Using PBE in SIESTA 5.4.2, we calculate the band gap of WPCl (single layer) at several settings of the biaxial strain in its plane, looking for the one that gives 0.62 eV within 0.01 eV. Runs are available at 0, +1, +2 and +4 % and at no other settings.

The first run, at 0 %, gives 0.75 eV. The value from the first run, made at the end of the range, is too high. The remaining settings all lie on one side, so +2 % comes next. It yields 0.62 eV. That result is close enough to 0.62 eV, and we can stop.